**Biaxial strain in the (11-20) plane as a handle on the density of MgAlGaO4 (R3m)**

We look for the biaxial strain in the (11-20) plane that gives MgAlGaO4 (R3m) a density of 4.220 g/cm³, within 0.007 g/cm³, using PET-MAD-S 1.6 calculations in UPET. Keep in mind that calculations are possible at -1.2, 0, +1.2 and +2.4 % only.

The first run, at 0 %, gives 4.268 g/cm³.

So far the result is too high, and it is known that stretching a crystal usually lowers its density. The search therefore continues with +1.2 % and obtains 4.218 g/cm³.

Since this is within the tolerance, no further runs are needed. In total the search took two runs.